SiGeSn2 (P3m1): finding the pressure that gives a chosen lattice parameter c

Which pressure brings the lattice parameter c of SiGeSn2 (P3m1) to 7.0828 Å, within 0.0100 Å? Calculations with PBE, carried out in VASP 6.6.1, settle this. Calculations can be run only at the settings 0, 1.5, 3 and 4.5 GPa.

We begin at 0 GPa. The result is 7.1211 Å. The current value is too high. Since pressure usually shortens the lattice parameters, the setting should move accordingly. The next run uses 1.5 GPa. Its value is 7.0580 Å. The results for 0 GPa and 1.5 GPa enclose the target of 7.0828 Å. These two settings are adjacent among those available. Neither is close enough to the target. The better of the pair is 1.5 GPa, at 7.0580 Å. A straight line through both results crosses the target at roughly 0.9 GPa.